# The pressure at which Hf2SnPbO6 (P4/mmm) attains a given density

Calculations with PET-OMAD-S in UPET 0.3.1 serve to find the pressure at which the density of Hf2SnPbO6 (P4/mmm) equals 9.83 g/cm³ within 0.02 g/cm³. Calculations are available only at 0, 3, 6 and 9 GPa.

A first calculation at 0 GPa gives 9.37 g/cm³. Since pressure raises the density and the present value is too low, 6 GPa is the natural next setting. It yields 9.68 g/cm³.

By a linear estimate from the last two runs, the target lies at about 8.9 GPa. The nearest setting, 9 GPa, yields 9.82 g/cm³. This lies within the tolerance, and the search ends after three runs.